The question here is at which share of Sc replaced by Al the longitudinal speed of sound of Sc3BiO6 (R3) reaches 6.77 km/s, to within 0.03 km/s. We answer it with PBEsol calculations in VASP. The runs are restricted to 0, 33.3, 66.7 and 100 %. No other settings can be used.

The first run, at 0 %, gives 6.52 km/s. With the first run at the end of the available range and its result too low, the search can only move one way. Next is 66.7 %, which gives 6.78 km/s. That is within the tolerance, and the search is complete.